### How the maximum zone-centre phonon frequency without LO shift of Si (diamond) depends on biaxial strain in the (110) plane

For Si (diamond), I searched for the biaxial strain in the (110) plane that gives a maximum zone-centre phonon frequency without LO shift of 509.2 cm⁻¹, within 1.0 cm⁻¹. The runs used PBEsol in SIESTA 5.4.2. I can only run it at -1.6, -0.8, 0, +0.8 and +1.6 %.

The first run, at -1.6 %, gives 530.3 cm⁻¹. Since the first run already used a setting at the end of the range, there was nowhere to go but back. Its value had been too high. I moved to -0.8 %. That run gives 523.5 cm⁻¹. A linear estimate through the last two runs points to about +0.88 %. +0.8 % is the nearest setting available, and it gives 512.9 cm⁻¹. Drawing a straight line through the last two points puts the target near +1.36 %. The nearest setting I can use is +1.6 %. It gives 509.1 cm⁻¹. That is close enough to the target of 509.2 cm⁻¹, and I stopped there.

For reference, this is the full list of runs in order.

| strain (%) | max. phonon at Γ, no LO shift (cm⁻¹) |
|---|---|
| -1.6 | 530.3 |
| -0.8 | 523.5 |
| 0.8 | 512.9 |
| 1.6 | 509.1 |